**Screening films with (001) faces that contain oxygen for a chosen value of the ionisation energy**

Which of 15 films with (001) faces that contain oxygen has an ionisation energy of 6.629 eV, to within 0.100 eV? We calculate the ionisation energy with PBEsol in VASP, one candidate at a time. We already have the mean nearest-neighbour distance for each candidate from previous calculations:

| candidate | crystal structure | film | mean nearest-neighbour distance (Å) |
|---|---|---|---|
| LaLuO3(001) | Pnma | 8.7 Å | 2.192 |
| CsSbO2(001) | C2/c | 9.4 Å | 2.204 |
| SiO2(001) | P4_12_12 | 8.8 Å | 1.592 |
| ZrHfO4(001) | P2_1 | 5.2 Å | 1.976 |
| Al2O3(001) | C2/m | 5.5 Å | 1.751 |
| MgSnO3(001) | C2/m | 6.0 Å | 1.978 |
| ScTaO4(001) | P2/c | 5.1 Å | 1.897 |
| HfPbO3(001) | Pnma | 5.8 Å | 2.048 |
| TiGeO4(001) | P-42_1m | 17.6 Å | 1.873 |
| AgAsO2(001) | C2 | 12.6 Å | 1.899 |
| ZnSn2O5(001) | Cmcm | 15.4 Å | 2.000 |
| BeO(001) | P4_2/mnm | 4.0 Å | 1.577 |
| ZnSnO3(001) | C2/m | 15.1 Å | 1.968 |
| CO2(001) | P4_12_12 | 7.0 Å | 1.324 |
| SrCuO2(001) | Cmcm | 7.8 Å | 2.018 |

We choose with a rule drawn from earlier results for films with (001) faces that contain oxygen: a larger mean nearest-neighbour distance mostly means a lower ionisation energy.

1. For the first candidate, SrCuO2(001), the calculation gives 3.965 eV.
2. Too low. The next candidate, BeO(001), has a smaller mean nearest-neighbour distance (1.577 Å) and gives 6.734 eV.
3. A straight line through the last two results puts the target at a mean nearest-neighbour distance of about 1.594 Å. Of the candidates left, SiO2(001) comes nearest (1.592 Å), and it gives 8.069 eV.
4. The result for SiO2(001) moved away from the target, against the rule of thumb, so the mean nearest-neighbour distance is evidently not all that counts. We continue the search. To bring the value down, we pick TiGeO4(001), whose mean nearest-neighbour distance of 1.873 Å is larger. This yields 5.757 eV.
5. Fitting a straight line to the last two results gives a mean nearest-neighbour distance of about 1.767 Å for the target. The best match left is Al2O3(001), with 1.751 Å, and it gives 6.635 eV.

This result is within the tolerance of the target value, so the search stops, having needed five runs.